The target is a mean nearest-neighbour distance of 2.090 Å for LuNbO4 (P-4m2), within 0.001 Å, and the variable to adjust is the pressure. Each run was a calculation with SevenNet-l3i5+D3(BJ) in SevenNet. Because the available runs cover just 0, 5, 10 and 20 GPa, the question can only be answered to the resolution of these settings.

A first run was made at 20 GPa, and the result is 2.078 Å.

It is known that pressure usually brings the atoms closer together. As the result up to this point was too low, this pointed towards 5 GPa, which gave 2.090 Å. This lies close enough to the target of 2.090 Å, and the search was therefore stopped after two runs.